This section identifies which of 9 crystals that contain hafnium has a formation energy of -0.3634 eV/atom, within 0.0500 eV/atom. We calculated candidates one by one with PET-OMAD-S in UPET 0.3.1.

The table below lists the volume per atom of each candidate from earlier calculations.

```
candidate,structure,volume per atom (Å³)
SrHfMo2P6,Pma2,17.20
ZrHf3N4,P4/mmm,11.47
ZrHfC,R3m,16.55
HfTaSi4,Amm2,15.21
Zr3Hf3SiC2N3,Cm,13.11
ZrHf2CN2,P3m1,11.83
HfPdGe,P4/nmm,17.65
HfSi2N4,Pm,12.24
HfTiN,Pmn2_1,13.50
```

We guided the choice by a trend seen in earlier results for crystals that contain hafnium. Those with a larger volume per atom mostly show a higher formation energy.

The first calculation, for HfSi2N4, gives -1.2174 eV/atom. The result falls short of the target. ZrHfC, with its larger volume per atom of 16.55 Å³, gives -0.6962 eV/atom. The value is too low. The next candidate, HfPdGe, has a larger volume per atom of 17.65 Å³ and gives -0.3771 eV/atom. This is the crystal that was sought.